Setting biaxial strain in its plane to reach a chosen ionisation energy in MgCdH4O4 (single layer)

This brief records a search for the biaxial strain in its plane that brings the ionisation energy of MgCdH4O4 (single layer) to 4.652 eV, to within 0.010 eV, using r2SCAN as implemented in VASP. Only the settings 0, +1, +2 and +4 % are accessible to the calculations.

The first run, at 0 %, gives 4.427 eV. An extreme setting was used for the first run, and the resulting value fell short of the target. The remaining settings all lie on one side of it. Of these, +2 % came next and gave 4.547 eV.

A linear estimate from the last two results places the target near +3.8 %. At +4 %, the closest setting available, the value is 4.650 eV. This meets the target within the tolerance. The search concludes after three runs.